I wanted to know at which biaxial strain in the (100) plane the in-plane stress of ZrHfTi2O8 (C222) reaches -1.72 GPa, within 0.40 GPa. I answered this with calculations using vdW-DF in SIESTA. The answer has to come from runs at -2, -1, +1 and +2 %, as I cannot run at any other setting.

At +2 %, the first run gives 3.55 GPa. So far the value is too high. Since more stretching needs more tensile stress, I moved to -1 %, which gives -1.84 GPa. The result meets the target of -1.72 GPa within the tolerance, so the search ends after two runs. Between the runs, an interpolation puts exactly -1.72 GPa at about -0.93 %.